Calculations with MACE-MPA-0 in MACE, performed for one candidate at a time, were used to find which of 10 magnesium vacancies has a defect formation energy of 7.4 eV, within 0.2 eV. Below, the candidates are listed together with their outward shift of the neighbours, taken from earlier calculations.

| candidate | crystal structure | defect | mean outward shift of neighbours (Å) |
|---|---|---|---|
| Mg2Cd3O5 | C2/m | Mg vacancy, cell of 29 atoms | 0.254 |
| Mg5ZnO6 | C2/m | Mg vacancy (site 1 of 3), cell of 23 atoms | 0.115 |
| Mg14SiBi | Amm2 | Mg vacancy (site 1 of 7), cell of 31 atoms | -0.025 |
| MgZn2O3 | R3 | Mg vacancy (site 1 of 2), cell of 23 atoms | 0.225 |
| MgCdSn2O6 | R3 | Mg vacancy, cell of 39 atoms | 0.105 |
| MgSiN2 | I-42d | Mg vacancy, cell of 31 atoms | 0.048 |
| Mg3Zn5O8 | Pm | Mg vacancy (site 3 of 3), cell of 31 atoms | 0.227 |
| MgSiAs2 | I-42d | Mg vacancy, cell of 31 atoms | -0.282 |
| MgAl2S4 | Pnma | Mg vacancy, cell of 27 atoms | 0.055 |
| MgHgS2 | R3m | Mg vacancy, cell of 27 atoms | -0.030 |

Earlier results for magnesium vacancies show that those with a larger outward shift of the neighbours mostly have a higher defect formation energy, and this trend guided the choice of candidates.

With the Mg vacancy in Mg5ZnO6 as the first candidate, the defect formation energy is 7.1 eV. Being too low, the value calls for a larger outward shift of the neighbours. For the Mg vacancy in MgZn2O3, with 0.225 Å, the result is 7.3 eV. Accordingly, this is the crystal being sought, found after two runs.